**Which of the crystals that contain oxygen meets a target band gap**

Which of 13 crystals that contain oxygen has a band gap of 3.465 eV, within 0.200 eV? The band gap is calculated with evGW0@r2SCAN in VASP, one candidate at a time. The structures used here had been relaxed beforehand with a different method, PBEsol.

For every candidate, the mean atomic mass is known in advance, as the table shows.

\begin{tabular}{lrr}
\hline
candidate & structure & mean atomic mass (u) \\
\hline
MgAlGaO4 & Imma & 26.4 \\
Ba2NiPtO6 & P3m1 & 62.4 \\
Ca2Ti2S3O3 & Fmm2 & 32.0 \\
LaSO & Cmce & 62.3 \\
AsO2 & C2/c & 35.6 \\
Zr2N2O & I4/mmm & 45.3 \\
BaNiO3 & P6\_3mc & 48.8 \\
NiO & R-3m & 37.3 \\
Al2O3 & Cmcm & 20.4 \\
Li3AlGa2O6 & C2/m & 23.6 \\
LiGaO2 & R-3m & 27.2 \\
ZnAlGaO4 & Imma & 32.3 \\
Na2AlH4ClO4 & P4/nmm & 14.7 \\
\hline
\end{tabular}

Among crystals that contain oxygen, a higher mean atomic mass has mostly gone with a smaller band gap in earlier results. That is used here to pick candidates.

Candidate one is ZnAlGaO4, and it gives 5.894 eV. That is too high, so a crystal with a higher mean atomic mass is next: BaNiO3, whose mean atomic mass is 48.8 u. It gives 3.377 eV. With 3.377 eV, the crystal BaNiO3 meets the target. That took two runs in total.